I sought the thickness of a film with (11-20) faces at which the density of states near the Fermi level of VMoN2 (P-6m2) reaches 0.802 states/eV per atom within 0.020 states/eV per atom, using PBE calculations in VASP. Calculations can be carried out only at the following settings: 4.2, 5.6, 7.1 and 8.5 Å.

I began at 5.6 Å and obtained 0.723 states/eV per atom. The result is too low, but one point cannot show the direction of change, so I added a run at 7.1 Å. This gave 0.579 states/eV per atom. This step went the wrong way, so the next run used 4.2 Å, on the opposite side. It gave 0.799 states/eV per atom. This lies within the tolerance around the target of 0.802 states/eV per atom, so I ended the search after three runs.